Sc3Al2GaN6 (Cm): adjusting strain along [001] under uniaxial stress to reach a set band gap

To find the strain along [001] under uniaxial stress at which the band gap of Sc3Al2GaN6 (Cm) comes to 2.680 eV within 0.005 eV, we ran SCAN calculations in VASP 6.6.1. The possible settings were -1.6, -0.8, 0, +0.8 and +1.6 %, and runs were restricted to these.

At 0 %, the first calculation gave 2.691 eV.

The value was above the target. Since the direction was not yet known, we tried -0.8 % next and got 2.679 eV.

This was close enough to 2.680 eV, which ended the search after two runs.